The question is which pressure gives LaVO4 (I4_1/amd) a density of 4.63 g/cm³, to within 0.01 g/cm³, and it is answered by r2SCAN calculations in the unnamed plane-wave code. Calculations are available only at 0, 1.5, 3 and 4.5 GPa, so the answer has to be chosen from among these settings.

Starting at 4.5 GPa, the result is 4.79 g/cm³.

We know that pressure raises the density. With the value so far too high, this tells us to continue with 1.5 GPa, and that run yields 4.68 g/cm³.

Drawing a straight line through the last two results, we expect the target near 0.1 GPa. We therefore run at 0 GPa, the closest available setting, and obtain 4.62 g/cm³.

This meets the target of 4.63 g/cm³ within the tolerance, which ends the search.